Which thickness of a film with (110) faces gives InAs (zinc blende) the right band gap

So, for InAs (zinc blende): which thickness of a film with (110) faces brings its band gap to 1.18 eV, to within 0.06 eV? We'll work it out with r2SCAN, using VASP. Keep in mind that the choices are 4.3, 8.6, 12.9 and 17.2 Å. We can't do a run at any other setting.

We start at 12.9 Å and get 0.87 eV.

We're under the target. To see which way things go, we try 8.6 Å, and that gives 1.16 eV. This is close enough to 1.18 eV, within the tolerance, so the search is done after two runs.